This entry records the search for the pressure at which the lattice parameter a of ZnO (P4_2/mnm) reaches 5.40 Å, within 0.01 Å. Each run is a PBEsol calculation performed in VASP 6.6.1. Calculations are available only at the following settings: 0, 1.5, 3, 4.5 and 6 GPa.

A first calculation at 1.5 GPa returns 5.50 Å. So far the result is too high. It is known that pressure usually shortens the lattice parameters. The search therefore moves to 4.5 GPa, which yields 5.44 Å.

The straight line defined by the last two runs meets the target at approximately 6.5 GPa. The next run is therefore made at 6 GPa, the nearest available setting, giving 5.41 Å. The result is within the tolerance, so no further run is needed. In total, three runs were made.